Pressure required for a target lattice parameter c in GaBPN (P3m1)

Calculations with WC in SIESTA 5.4.2 determine the pressure at which the lattice parameter c of GaBPN (P3m1) comes to 5.285 Å, within 0.006 Å. Runs are available only at 0, 5, 10 and 15 GPa.

A first calculation at 5 GPa yields 5.330 Å.

So far the value was too high. The next setting, 10 GPa, lies on the side indicated by the fact that pressure usually shortens the lattice parameters. Its result was 5.289 Å. This meets the target of 5.285 Å within the tolerance, and the search stops after two runs.